The question was at which biaxial strain in the (0001) plane the volume per atom of La2VMoN4 (P-6m2) reaches 12.49 Å³, to within 0.02 Å³. I've tried to answer it with PBEsol calculations in VASP. I should mention that I'm limited to 0, +1, +2 and +3 %, and runs at any other setting aren't possible.

At 0 %, the starting point, the result was 12.08 Å³. So far the value had come out too low. As stretching a crystal usually gives it more volume, the sensible next step was +2 %, and that run gave 12.37 Å³. Fitting a straight line to the last two runs points to about +2.8 %. The run at +3 %, as close to that as the settings allow, gave 12.49 Å³. That falls within the tolerance, so no further runs were needed.

Below is a summary of each run mentioned above, kept in the order I ran them.

```
strain (%)  volume per atom (Å³)
0                          12.08
2                          12.37
3                          12.49
```